Finding the biaxial strain in the (0001) plane that gives ZnCd2Te2Se (P3m1) a wanted volume per atom

The aim is to find the biaxial strain in the (0001) plane at which ZnCd2Te2Se (P3m1) has a volume per atom of 30.35 Å³, to within 0.04 Å³. Runs are made with PBEsol in VASP 6.6.1. Only the following settings can be run: -0.75, 0, +0.75 and +1.5 %.

At +1.5 % the result is 30.63 Å³. The value so far is too high. Since stretching a crystal usually gives it more volume, the next setting should lie on the side that corrects this, so the next run uses 0 %. It gives 30.08 Å³.

A straight line through the last two runs reaches the target at about +0.74 %. The nearest available setting is +0.75 %, which gives 30.35 Å³. With this, the target 30.35 Å³ is met within the tolerance. The search is complete.